**The biaxial strain in the (0001) plane at which Ni3SnPbS2 (R-3m) reaches a given density**

Goal: the biaxial strain in the (0001) plane where Ni3SnPbS2 (R-3m)'s density comes to 7.164 g/cm³, within 0.009 g/cm³. Calculations are done with RPBE in VASP. The choice of setting is limited to -1.2, 0, +1.2 and +2.4 %.

The calculation at +1.2 % comes first. It gives 7.241 g/cm³. The result is too high. Recall that stretching a crystal usually lowers its density. We therefore try +2.4 % and get 7.168 g/cm³. The value lies within the tolerance, so we stop.